For Li2WO4 (spinel), we look for the biaxial strain in the (001) plane at which the density comes to 5.858 g/cm³, within 0.010 g/cm³. Each run is a calculation with PBEsol in VASP. Calculations are available only at the following settings: -2.4, -1.2, 0, +1.2 and +2.4 %.

The search begins at 0 %, where the result is 5.789 g/cm³. The value so far is too low. Since stretching a crystal usually lowers its density, the next setting should lie on the side this indicates, so we try -1.2 %. It gives 5.852 g/cm³. The result lies within the tolerance, so no further runs are needed.